A target band gap of 3.48 eV for Al3InO6 (R3), within 0.09 eV, is approached by varying the share of Al replaced by Ga, with each run computed using PBEsol+D3(BJ) in SIESTA 5.4.2. The crystal structures had been relaxed beforehand with PBE. The search was confined to the discrete settings 0, 33.3, 66.7 and 100 %.

The first run, at 66.7 %, gives 2.27 eV.
Being too low, this value is followed by a second run at 100 %, which is needed to determine the direction of change and gives 1.74 eV.
Since the previous step increased the deviation, a run on the opposite side, at 0 %, is performed and gives 3.44 eV.
The target of 3.48 eV is thus met within the tolerance, and no further runs were required.